The question is which strain along [110] under uniaxial stress brings the uniaxial stress of MgSc (CsCl type) to −1.0 GPa, within 0.1 GPa. Calculations with PBE in CP2K 2026.2 answer it. Runs are possible only at -1.6, -0.8, +0.8 and +1.6 %.

The search starts at −0.8 %. The result is −0.5 GPa. The value so far is too high. It is known that more stretching needs more tensile stress. This points to −1.6 %. The run there gave −1.0 GPa. The result lies within the tolerance. No further runs are needed.